## Finding the right share of As replaced by Bi for a target lattice parameter a of AlAs (zinc blende)

The question here: at what share of As replaced by Bi does the lattice parameter a of AlAs (zinc blende) reach 5.702 Å, within 0.004 Å? We answer it with r2SCAN calculations in the unnamed code. Only the settings 0, 3.7, 6.25 and 12.5 % can actually be computed here.

We start at 12.5 % and get 5.762 Å. We started at the edge of the range and landed too high. From here the search can only go one way, so we try 3.7 %. This gives 5.703 Å. This lands close enough to 5.702 Å, and we stop.